The task is to find, among 10 crystals of space group I4_1/amd, a crystal with a band gap of 3.57 eV, within 0.10 eV. Each candidate is calculated in turn with LDA in SIESTA 5.4.2.

Earlier calculations give the volume per atom of each candidate, listed below.

```
candidate	volume per atom (Å³)
LiInO2	10.69
Al	18.47
SrCu2O2	13.80
SiO2	8.46
Si2Ge	20.66
ZrS2	21.96
AgSn	20.44
SiGe2	21.66
CaCu2O2	12.30
BaCu2O2	15.60
```

In earlier results for crystals of space group I4_1/amd, volume per atom and band gap mostly move in opposite directions: a larger volume per atom tends to mean a smaller band gap. Our first calculation is for Si2Ge, and it gives a band gap of 0.38 eV. Too low. We move to CaCu2O2, whose volume per atom is smaller at 12.30 Å³, and get 1.28 eV. That is too low, so the next candidate should have a smaller volume per atom: SiO2, with 8.46 Å³. It gives 6.35 eV. A straight line through the last two results puts the target at a volume per atom of about 10.57 Å³. Of the crystals left, LiInO2 comes nearest, at 10.69 Å³, and gives 2.04 eV. After four runs, the search ends without a match. Judging by the results so far and the rule that guided the search, the crystal we want should have a volume per atom between 8.46 Å³ and 10.69 Å³, but none of the untried candidates falls in that range. The closest result came from LiInO2, at 2.04 eV.